Picking one of the crystals that contain rhodium by its transverse speed of sound

Using PET-MAD-S 1.6 in UPET 0.3.1, the transverse speed of sound of 9 crystals that contain rhodium is calculated one at a time until one comes to 3.717 km/s, within 0.040 km/s. We already have the volume per atom of each candidate from earlier calculations. I have listed them here:

| candidate | structure | volume per atom (Å³) |
|---|---|---|
| RhIrMo6 | P-4m2 | 15.255 |
| MgRh | CsCl type | 14.706 |
| NbPtRh2 | P4/mmm | 14.786 |
| Th3Al2GaRh3 | Amm2 | 20.530 |
| Al4RhRu3 | Im-3m | 13.250 |
| NbRh3 | Cu3Au type | 14.456 |
| Rh7Sn | Fm-3m | 14.311 |
| Al2RhRu | Heusler | 13.270 |
| Ti2Al2RhIrRu2 | I4mm | 14.052 |

Among crystals that contain rhodium, a larger volume per atom has mostly gone with a lower transverse speed of sound in earlier results. That helped decide which candidate to try. I started with Ti2Al2RhIrRu2, which gave 3.378 km/s. That is too low, so the next candidate has a smaller volume per atom: Al4RhRu3, with 13.250 Å³. It gave 3.772 km/s. From the two latest results, a straight line suggests a volume per atom of roughly 13.362 Å³. Among the remaining candidates, Al2RhRu is closest with 13.270 Å³. Its result was 3.691 km/s. That matches the target of 3.717 km/s within the tolerance, so this is the crystal I was looking for. It took three runs to find it.